Target: an electron affinity of 3.7 eV, within 0.1 eV, among 13 films that contain nitrogen. Method: r2SCAN+D4 in VASP, one candidate per run. All calculations start from structures that were relaxed earlier with PBEsol.

For each candidate, the table lists the band gap obtained in earlier calculations.

```
candidate	crystal structure	film	band gap (eV)
Al3InN4(11-20)	P3m1	8.0 Å	1.78
In2AsN(110)	–	9 Å, N at the surface	0.16
B2PN(11-20)	–	7 Å, P at the surface	0.44
In2PN(100)	–	8 Å, P at the surface	1.12
In4AsPN2(100)	–	8 Å, As at the surface	1.17
Ga3As2N(100)	Imm2	5.6 Å	0.94
GaN(10-10)	wurtzite	8.3 Å	1.96
In4SbPN2(100)	–	8 Å, Sb at the surface	1.27
Si3N4(0001)	P6_3/m	7.3 Å	2.36
B10As2P3N5(11-20)	–	7 Å, As at the surface	0.57
Sr2CN2Cl2(010)	C2/m	10.6 Å	3.76
B10Sb2P3N5(11-20)	–	7 Å, Sb at the surface	0.70
GaInN2(11-20)	P3m1	6.7 Å	1.20
```

Among films that contain nitrogen, a larger band gap has mostly gone together with a smaller electron affinity in earlier results. The search uses this as a guide.

1. Starting with B10Sb2P3N5(11-20), the calculated electron affinity is 3.9 eV.
2. The value is too high. We move to a larger band gap and take Ga3As2N(100) (0.94 eV), which gives 4.5 eV.
3. This runs against the rule of thumb: the result for Ga3As2N(100) lies further from the target. The band gap is therefore not the only thing that matters, and the search proceeds. Since the value is too high, the next crystal should have a larger band gap. The choice is Al3InN4(11-20), at 1.78 eV, and it yields 3.7 eV.

With this the search is complete. This crystal meets the target of 3.7 eV within the tolerance.